Determination of the pressure that gave Mg2Sn (antifluorite) the wanted volume per atom

At which pressure does the volume per atom of Mg2Sn (antifluorite) come to 23.0 Å³, within 0.2 Å³? SevenNet-l3i5 calculations in SevenNet were used to find out. The calculations could be set up at 0, 2, 4, 6 and 8 GPa and at no other settings.

A first calculation at 0 GPa returned 26.4 Å³. It was known that pressure lowers the volume per atom. As the current value was too high, the search moved to 4 GPa, which gave 24.3 Å³. By linear estimate from the two latest runs, the target lay near 6.5 GPa. The next run used 6 GPa and gave 23.6 Å³. A linear estimate from the last two results put the target at about 7.7 GPa. The run was made at 8 GPa, the closest setting, and gave 22.9 Å³. The result met the target of 23.0 Å³ within the tolerance, so no further runs were made.